The aim is to find, among 8 crystals that contain palladium, a crystal with a Young's modulus of 75 GPa within 5 GPa. Candidates are calculated one after another with PBEsol in VASP 6.6.1.

The table lists the volume per atom of each candidate, taken from earlier calculations.

| candidate | structure | volume per atom (Å³) |
|---|---|---|
| LiGa2Pd | Heusler | 14.08 |
| PdPt3 | Cu3Au type | 14.86 |
| LiIn2Pd | Heusler | 17.26 |
| HfPdSi | half-Heusler | 17.99 |
| PdPtSe2S2 | P2_1/c | 20.91 |
| Cs2PdCl6 | Fm-3m | 29.22 |
| LiAl2Pd | Heusler | 13.82 |
| Ti4PdPt3Si4 | P-43m | 16.54 |

Within crystals that contain palladium, those with a larger volume per atom have mostly shown a lower Young's modulus in earlier results, and this guides the search.

Calculating Cs2PdCl6 first gives a Young's modulus of 17 GPa.

This is too low, so a crystal with a smaller volume per atom is tried next: PdPtSe2S2, whose volume per atom is 20.91 Å³. It gives 54 GPa.

A linear estimate based on the last two results points to a volume per atom of about 16.19 Å³, and Ti4PdPt3Si4, the nearest remaining candidate at 16.54 Å³, yields 188 GPa.

This is too high, so a crystal with a larger volume per atom is tried next: HfPdSi, whose volume per atom is 17.99 Å³. It gives 172 GPa.

No match was found. The expected volume per atom lies between 17.99 Å³ and 20.91 Å³, based on the results collected and on the rule that steered the search. None of the candidates not yet tried falls inside this interval. The one that came closest was PdPtSe2S2, with 54 GPa.